## Search over pressure for a target c-axis Drude plasma energy of ScB2 (P6/mmm)

Which pressure gives ScB2 (P6/mmm) a c-axis Drude plasma energy of 5.35 eV, to within 0.01 eV? This is determined by calculations with PBE in VASP. No settings other than 0, 3, 6 and 12 GPa can be run.

Run 1, at 0 GPa: 5.29 eV. The value from the first run, taken at a range limit, is under the target. The search continues on the one open side with 3 GPa, which gives 5.32 eV.

A straight line through the last two runs reaches the target at about 6.0 GPa. The nearest available setting is 6 GPa, which gives 5.35 eV. This is within the tolerance, and the search ends after three runs.